# Adjustment of the in-plane stress of LaTaSiGeO8 (I-4m2) through the biaxial strain in the (100) plane

Calculations with PBEsol, performed in GPAW, are used to find the biaxial strain in the (100) plane that brings the in-plane stress of LaTaSiGeO8 (I-4m2) to −3.817 GPa within 0.700 GPa. Runs are possible at -1.5, -0.75, +0.75 and +1.5 % only, and no other settings were considered.

A first run at +0.75 % gives 3.280 GPa.

It is known that more stretching needs more tensile stress. With the value so far too high, −0.75 % was therefore calculated next, giving −3.523 GPa. The search ends at −0.75 %, which gives −3.523 GPa and thus meets the target after two runs.